This section looks for the pressure at which the lattice parameter b of Cu5Au5Sn2 (P2) is 4.6591 Å, within 0.0050 Å. All runs use PBEsol in the unnamed code. Calculations can be carried out only at the following settings: 0, 2.5, 5, 7.5 and 10 GPa.

Starting at 0 GPa, the result is 4.6894 Å. Physically, pressure usually shortens the lattice parameters. The value so far being too high, the next run uses 5 GPa and produces 4.6349 Å. A straight line through the last two runs reaches the target at about 2.8 GPa. The nearest available setting is 2.5 GPa, which gives 4.6605 Å. The search is complete, since this value is within the tolerance.

Listed in the following table are all runs, in the order they were made.

| pressure (GPa) | b (Å) |
|---|---|
| 0 | 4.6894 |
| 5 | 4.6349 |
| 2.5 | 4.6605 |